This section determines the share of N replaced by C that brings the mean nearest-neighbour distance of Zr3HfN4 (Cmmm) to 2.2819 Å within 0.0020 Å. The calculations use PET-MAD-S 1.6 in UPET 0.3.1. The setting must come from the list 0, 25, 50, 75 and 100 %, as these are the only values at which a run is possible.

The search opens with a run at 100 %. It yields 2.3467 Å. With the first run at the outermost setting and its value too high, all remaining settings lie on a single side. The calculation therefore continues with 50 %, which yields 2.3075 Å. From a linear estimate through the last two points, the target lies at about 17 %. At 25 %, the closest available setting, the calculation gives 2.2813 Å. The value falls within the tolerance, which concludes the search.

The runs discussed so far are summarised in the following table, in chronological order.

\begin{tabular}{lr}
\hline
share replaced (\%) & mean nearest-neighbour distance (Å) \\
\hline
100 & 2.3467 \\
50 & 2.3075 \\
25 & 2.2813 \\
\hline
\end{tabular}